ScNbO4 (P2/c): strain along [001] under uniaxial stress required for a target volume per atom

Calculations with r2SCAN in the unnamed code serve to find the strain along [001] under uniaxial stress at which the volume per atom of ScNbO4 (P2/c) equals 11.548 Å³ within 0.009 Å³. No settings other than -2, -1, 0, +1 and +2 % were accessible to the calculations.

The first run, at +1 %, gives 11.682 Å³. Since stretching a crystal usually gives it more volume and the present value is too high, 0 % is the natural next setting. It yields 11.636 Å³. A linear estimate from the last two runs puts the target near -1.9 %. The closest setting available is -2 %, which gives 11.546 Å³. The result meets the target of 11.548 Å³ within the tolerance, so the search stops here.